At which share of P replaced by As does the transverse speed of sound of GaP (zinc blende) come to 3.23 km/s, within 0.04 km/s? We answer this with LDA calculations in CP2K. The workflow supports runs at 0, 25, 50, 75 and 100 % and at no other settings.

At 75 %, the first run gives 3.07 km/s. The result is too low, and with just one run the direction is unclear. We therefore try 100 %, which gives 2.92 km/s. Drawing a straight line through the last two results puts the target at about 48 %. We run at 50 %, the closest setting available, and get 3.23 km/s. That is within the tolerance, so the search stops here.